Among 13 crystals that contain nitrogen, we look for a band gap of 2.65 eV, allowing a tolerance of 0.20 eV. The band gap is computed with MVS in VASP, one candidate at a time. Relaxation of the crystal structures had been carried out earlier, with r2SCAN. The mean atomic mass of each candidate is already known and is listed below.

```
candidate   structure  mean atomic mass (u)
Ti2InN            R3m                  56.1
ScInN2       I4_1/amd                  46.9
Al2Ga2SbN3       Amm2                  44.6
AlN          wurtzite                  20.5
ZnAlNO         Pmc2_1                  30.6
MgCN2            R-3m                  16.1
Y2TaN3O          Immm                  59.5
NbN           WC type                  53.5
Ti2GaN            R3m                  44.9
Ga3P2N           P3m1                  47.5
Mg2ZnC3N6        C2/m                  19.5
CdGeN2          I-42d                  53.3
Ta2VWN4          P3m1                  81.6
```

For crystals that contain nitrogen, earlier results indicate that the band gap is mostly smaller when the mean atomic mass is higher. The search makes use of this. The search begins with Y2TaN3O. Its band gap is 0.80 eV. This is too low, so a crystal with a lower mean atomic mass comes next: Ti2GaN, whose mean atomic mass is 44.9 u. It gives 0.00 eV. Contrary to the rule of thumb, Ti2GaN takes the result further from the target. The mean atomic mass evidently does not decide alone, and we continue. Since the result is too low, the next candidate should have a lower mean atomic mass. We choose Mg2ZnC3N6, with 19.5 u, and obtain 3.79 eV. The last two results define a straight line that reaches the target at a mean atomic mass of about 27.1 u. The nearest candidate still available is ZnAlNO, with 30.6 u, and its result is 2.73 eV. The search thus ends with this crystal, which meets the target within the tolerance.